We want to find the strain along [001] under uniaxial stress at which TiBrN (Pmmn) has a maximum zone-centre phonon frequency without LO shift of 650.53 cm⁻¹, within 0.50 cm⁻¹. To find it, we use calculations with vdW-DF-C09, carried out in SIESTA. Calculations are available only at the following settings: -4.5, -3, -1.5 and 0 %.

The first run, at 0 %, gives 656.57 cm⁻¹. Since the first run already sat at one end of the range of settings and its value was too high, the remaining candidates all lie on one side of it. Of these, -3 % comes next, and it gives 650.64 cm⁻¹. The search therefore ends after two runs, since the result is within the tolerance.